The question is at which strain along [0001] under uniaxial stress the minimum direct gap of BaAlBO3F2 (P-62c) reaches 8.360 eV, within 0.007 eV. Calculations with HSE06@PBE in GPAW answer it. Each crystal structure was first relaxed with r2SCAN. The present values were calculated afterwards. Runs are possible only at the following settings: -1.5, -0.75, 0, +0.75 and +1.5 %.

The first run is made at +0.75 %. It gives 8.347 eV.
This value is too low. One run does not show which way to go. A second run is therefore made at -0.75 %. It gives 8.415 eV.
Between -0.75 % and +0.75 % the result crosses the target. The run at 0 % falls in this interval. It yields 8.381 eV.
The search ends without a match. The target, 8.360 eV, falls between the results for 0 % and +0.75 %. These two settings are adjacent. Neither lies within the tolerance. The best result is 8.347 eV, obtained with +0.75 %. Interpolating linearly gives about +0.46 %.